The thickness of a hydrogen-capped film with (110) faces at which the band gap of SiGe (zinc blende) reaches 0.71 eV within 0.03 eV is sought. It is determined by LDA calculations with GPAW 26.7.0. The calculations were based on structures previously relaxed with PBEsol. Calculations can be carried out only at 5.9, 9.8, 13.8 and 17.7 Å.

A first run is made at 9.8 Å, giving 0.98 eV.

The value is too high. To find which way to go, a run at 5.9 Å is made, giving 1.43 eV.

The step was in the wrong direction. At 17.7 Å, on the opposite side, 0.73 eV is obtained.

This is within the tolerance, and the search ends.

A complete list of the runs, in chronological order, is given below.

```
thickness (Å)  band gap (eV)
9.8                     0.98
5.9                     1.43
17.7                    0.73
```